## Finding a crystal with a given minimum direct gap among crystals that contain germanium

Of 12 crystals that contain germanium, one was sought with a minimum direct gap of 4.6 eV, within 0.1 eV. The minimum direct gap was calculated candidate by candidate, using PBE0 in VASP. The crystal structures had been relaxed with PBEsol before these calculations. Known beforehand, the mean atomic mass of each candidate is listed below.

| candidate | structure | mean atomic mass (u) |
|---|---|---|
| RbGeI2Br | Cm | 98.4 |
| Ti2SiGeN4O2 | P1 | 28.4 |
| Ca3GeSe4 | Pm-3m | 63.6 |
| Si5GeN8 | Pm | 23.2 |
| GePb4Te4Se | R3m | 149.1 |
| BaGe2SnO7 | Imma | 46.7 |
| Sc2GeTe4 | I-4m2 | 96.1 |
| ZrPtGe | half-Heusler | 119.6 |
| Ti4PdPt3Ge4 | P-43m | 97.8 |
| HfNiGe | half-Heusler | 103.3 |
| TiGe2SnO6 | P4mm | 40.8 |
| Si5Ge6Sn | P3m1 | 57.9 |

The next candidate was chosen using earlier results for crystals that contain germanium, in which a higher mean atomic mass mostly came with a smaller minimum direct gap.

Run 1 was on Ti4PdPt3Ge4. The minimum direct gap came to 2.1 eV. Below target, so the search went to TiGe2SnO6, whose mean atomic mass of 40.8 u is lower. Result: 4.4 eV. A straight line through the last two results put the target at a mean atomic mass of about 35.8 u. Of those left, Ti2SiGeN4O2 came nearest (28.4 u) and gave 4.6 eV. Its result lay within the tolerance, so this was the crystal looked for. The search ended after three runs.